**Tuning the transverse strain of Cu2AuI3 (P3m1) by strain along [11-20] under uniaxial stress**

Which strain along [11-20] under uniaxial stress gives Cu2AuI3 (P3m1) a transverse strain of 0.839 %, within 0.090 %? Runs with PBEsol in VASP 6.6.1 are used to find it. Runs are available only at -2.4, -1.2, +1.2 and +2.4 %.

Run one is at +2.4 % and gives -0.882 %. So far the result is too low. Because a crystal that is stretched in one direction usually shrinks across it, the search moved to +1.2 %. That run gave -0.449 %. The last two runs, joined by a straight line, point to about -2.4 %. The next run is at -2.4 %, the nearest setting. It gives 0.832 %. No further runs are needed. The tolerance is met.